Finding the thickness of a film with (10-10) faces that gives CdSe (wurtzite) the wanted mean nearest-neighbour distance

At which thickness of a film with (10-10) faces does the mean nearest-neighbour distance of CdSe (wurtzite) reach 2.605 Å, within 0.002 Å? I ran PET-OMAD-S calculations in UPET to find out. For this check, the available settings are 7.4, 11.2, 14.9 and 18.6 Å, so the answer has to come from one of those.

Run 1 at 11.2 Å comes out at 2.586 Å.

The value is below the target, but one run says nothing about the slope. A second run at 18.6 Å gives 2.604 Å. Close enough to the target of 2.605 Å. Done after two runs.